This section concerns the biaxial strain in the (001) plane needed for the maximum zone-centre phonon frequency without LO shift of KLiTe (P4/nmm) to reach 320 cm⁻¹, within a tolerance of 1 cm⁻¹. I ran PBEsol calculations in VASP at successive settings. Calculations can be carried out only at the following settings: -1.5, 0, +1.5 and +3 %.

The initial calculation at 0 % resulted in 334 cm⁻¹. The result is too high, but one point cannot show the direction of change, so I added a run at +3 %. This gave 321 cm⁻¹. With this value inside the tolerance, I stopped the search after two runs in total.